Picking a crystal by its lattice parameter c from crystals of space group Pna2_1

The question is which of 8 crystals of space group Pna2_1 has a lattice parameter c of 5.02 Å, to within 0.06 Å. To answer it, we calculate the lattice parameter c candidate by candidate, using PBE+D3(BJ) in SIESTA 5.4.2.

The table below lists the mean atomic mass of each candidate, which we already know.

| candidate | mean atomic mass (u) |
|---|---|
| MgSiN2 | 20.10 |
| ZnGeN2 | 41.51 |
| MgSiAs2 | 50.56 |
| MgSiSb2 | 73.98 |
| RbAlO2 | 36.11 |
| MgSiP2 | 28.58 |
| ZnSiN2 | 30.37 |
| MgGeN2 | 31.24 |

Here is a helpful pattern from earlier results: among crystals of space group Pna2_1, the mean atomic mass and the lattice parameter c mostly rise together. So we let the mean atomic mass guide our choice.

Our first candidate, RbAlO2, gives 5.55 Å.

To bring the value down, we go to a crystal with a lower mean atomic mass: MgSiP2, at 28.58 u. This gives 6.32 Å.

MgSiP2 moved us away from the target, which the rule of thumb did not predict. This shows that the mean atomic mass is only part of the story. We continue the search. To bring the value down, we go to a crystal with a lower mean atomic mass: MgSiN2, at 20.10 u. This gives 5.00 Å.

That is the crystal we wanted. The search ends here.